# Search of crystals of the CsCl type that contain copper for a target maximum zone-centre phonon frequency without LO shift

This memo records a search among 13 crystals of the CsCl type that contain copper for a maximum zone-centre phonon frequency without LO shift of 119 cm⁻¹ within 4 cm⁻¹, calculating one candidate at a time with PET-OMat-S in UPET 0.3.1. Mean nearest-neighbour distance for each candidate, from earlier calculations:

| candidate | mean nearest-neighbour distance (Å) |
|---|---|
| MgCu | 2.7214 |
| TaCu | 2.6972 |
| ScCu | 2.8150 |
| InCu | 2.8398 |
| NbCu | 2.7116 |
| ZrCu | 2.8274 |
| CuIr | 2.5768 |
| TiCu | 2.6638 |
| VCu | 2.5653 |
| CuPd | 2.6056 |
| YCu | 3.0059 |
| GdCu | 3.0360 |
| CuAg | 2.6795 |

Earlier results for crystals of the CsCl type that contain copper show that a larger mean nearest-neighbour distance mostly goes with a lower maximum zone-centre phonon frequency without LO shift. This guides the choice among crystals of the CsCl type that contain copper.

First run: TiCu, giving 205 cm⁻¹. The result is above the target, so the next candidate has a larger mean nearest-neighbour distance: YCu, at 3.0059 Å. It gives 141 cm⁻¹. Since the value exceeds the target, GdCu is chosen next for its larger mean nearest-neighbour distance of 3.0360 Å. Result: 119 cm⁻¹. This crystal is the one sought. The search is complete.